### Finding the thickness of a film with (001) faces that gives ScN (rock salt) a chosen ionisation energy

For ScN (rock salt), the ionisation energy should reach 3.676 eV, within 0.008 eV. The thickness of a film with (001) faces needed is found with r2SCAN in VASP 6.6.1. The crystal structures come from an earlier relaxation with PBEsol. The choice is limited to 4.5, 9, 13.5 and 18 Å, since runs are possible only there.

The first result, at 4.5 Å, is 3.423 eV. Too low at the end of the range: the first run leaves only one side to search. Running 9 Å next gives 3.629 eV. The target is still further on, so 18 Å comes next. It gives 3.698 eV. Between 9 Å and 18 Å the target must be crossed, so 13.5 Å comes next. It gives 3.678 eV. The result is within the tolerance, and no further run is needed.